Calculations with r2SCAN in Quantum ESPRESSO are carried out at several settings of biaxial strain in the (0001) plane in order to determine where the band gap of HfTiSi2C4 (P3m1) reaches 1.189 eV, within 0.010 eV. All calculations were performed on structures that had been relaxed beforehand with PBE. Runs can be carried out at -3, -1.5, 0, +1.5 and +3 % only.

Starting at 0 %, the value obtained is 1.259 eV.

The value exceeds the target, but one run alone does not indicate the direction of change. A second calculation at +1.5 % gives 1.320 eV.

On a linear estimate from the last two runs, the target lies near −1.7 %. The closest setting available is −1.5 %, and the result there is 1.194 eV.

The result matches the target within the tolerance, and the workflow stops after three runs.